Tuning the shortest interatomic distance of CaHBr (P4/nmm) by isotropic strain

This exercise finds the isotropic strain giving CaHBr (P4/nmm) a shortest interatomic distance of 2.245 Å, within 0.004 Å. All runs are r2SCAN calculations in the unnamed code. The calculations can be set up for the following settings and no others: -4.47, -1.55, 0 and +0.45 %.

The first run, at +0.45 %, gives 2.319 Å. So far the result is too high. We know that stretching the lattice lengthens the bonds. This points to 0 % as the next setting, which gives 2.313 Å.

The last two runs define a line that meets the target near −5.10 %. Running at −4.47 %, the nearest setting, gives 2.245 Å. The deviation from the target of 2.245 Å is within the tolerance, so no further runs are needed.